At what biaxial strain in the (0001) plane does the mean nearest-neighbour distance of Si7Sn3 (R3m) come to 2.4443 Å, within 0.0010 Å? This is settled by calculations with r2SCAN+rVV10 in the unnamed code. Calculations are available only at -2.4, -1.6, -0.8 and 0 %.

A first calculation at -2.4 % gives 2.4204 Å.
Since stretching a crystal usually moves its atoms apart and the present value is too low, -1.6 % is the natural next setting. It yields 2.4280 Å.
A straight line through the last two runs reaches the target at about +0.12 %. The nearest available setting, 0 %, gives 2.4438 Å.
The result meets the target of 2.4443 Å within the tolerance, so the search stops here.

The runs described above are listed below in the order in which they were made.

```json
[
  {"strain (%)": -2.4, "mean nearest-neighbour distance (Å)": 2.4204},
  {"strain (%)": -1.6, "mean nearest-neighbour distance (Å)": 2.4280},
  {"strain (%)": 0, "mean nearest-neighbour distance (Å)": 2.4438}
]
```